### Finding the thickness of a film with (11-20) faces that gives MgO (P6_3/mmc) a chosen band gap

Using LDA in SIESTA 5.4.2, we vary the thickness of a film with (11-20) faces for MgO (P6_3/mmc) until its band gap comes to 3.240 eV, within 0.007 eV. All calculations start from structures relaxed with PBE. We can run the calculations at 3.5, 5.3, 7 and 8.8 Å, and at no other settings.

The first run, at 8.8 Å, gives 3.098 eV. An extreme setting was used first, and the result was too low. The remaining candidates all lie on one side of it. Next is 7 Å, with a result of 3.102 eV.

The step helped but did not go far enough. At 5.3 Å, further along, the result is 3.103 eV. That moved toward the target but not far enough. The next run, at 3.5 Å, gives 3.236 eV. The result lies within the tolerance, and the search is done after four runs.